Target: a lattice parameter a of 5.4692 Å for In2O3 (R-3c), within 0.0200 Å. Calculations with MACE-MPA-0 in MACE search over share of In replaced by V. Available settings for runs: 0, 25, 50, 75 and 100 %, and none in between.

Run one: 50 %, with 5.3790 Å. That is too low, and one run does not show which way to go. A second run at 100 % gives 5.1312 Å. A straight line through the last two runs reaches the target at about 32 %. The nearest available setting, 25 %, gives 5.4726 Å. The result lies within tolerance, and the search is complete after three runs.